**Screening crystals that contain barium for a given formation energy**

Question: which of 13 crystals that contain barium has a formation energy of -2.2212 eV/atom, within 0.1000 eV/atom? The formation energy is calculated with WC in SIESTA, one candidate at a time.

From earlier calculations, the candidates have the following values of volume per atom.

| candidate | volume per atom (Å³) |
|---|---|
| BaSrSi4 (P2/m) | 23.961 |
| BaIn3 (Cu3Au type) | 30.152 |
| BaSr2Zr3O9 (Cmmm) | 14.282 |
| BaCdPF (P4/nmm) | 21.474 |
| Ba2ZnB2O6 (R-3m) | 12.300 |
| Ba2TiPbO6 (Fm-3m) | 14.150 |
| BaTiTe3 (P6_3/mmc) | 30.992 |
| BaC2 (I4/mmm) | 22.275 |
| BaCa3Cl4F4 (I4mm) | 18.541 |
| Ba2ZrSnO6 (Fm-3m) | 14.498 |
| BaSrHf2O6 (Fm-3m) | 14.076 |
| BaSrPb2O6 (Fm-3m) | 15.949 |
| Ba4SeS7 (P1) | 29.043 |

Earlier results for crystals that contain barium show that a larger volume per atom mostly goes with a higher formation energy. This guides the choice. Run 1 is BaCa3Cl4F4. Its formation energy comes out as -3.3527 eV/atom. The result is below the target. BaSrSi4 has a larger volume per atom (23.961 Å³) and is tried next. It gives -0.4775 eV/atom. The last two results, joined by a straight line, point to a volume per atom of about 20.674 Å³. BaCdPF, at 21.474 Å³, is the closest left. It gives -2.0121 eV/atom. Status: no match. Expected volume per atom range: 18.541 Å³ to 21.474 Å³, from the results so far and the search rule. Untried candidates in this range: none. Closest result: BaCdPF, with -2.0121 eV/atom.